## Finding the biaxial strain in the (110) plane that gives LuS (rock salt) a target density

At which biaxial strain in the (110) plane does the density of LuS (rock salt) reach 9.56 g/cm³, within 0.02 g/cm³? We answer this with PBE+D3(BJ) calculations in Quantum ESPRESSO. Only -3, -2, -1 and 0 % can be chosen as settings for a run.

We begin with 0 %, which gives 9.23 g/cm³. So far the result is too low. We know that stretching a crystal usually lowers its density, and this tells us which side to move to. The next setting is -1 %, and it gives 9.33 g/cm³. Fitting a straight line through the last two results gives about -3.3 %. The next run is at -3 %, as close as we can get, and it gives 9.55 g/cm³. With this, we are within the tolerance of the target, and no further runs are needed.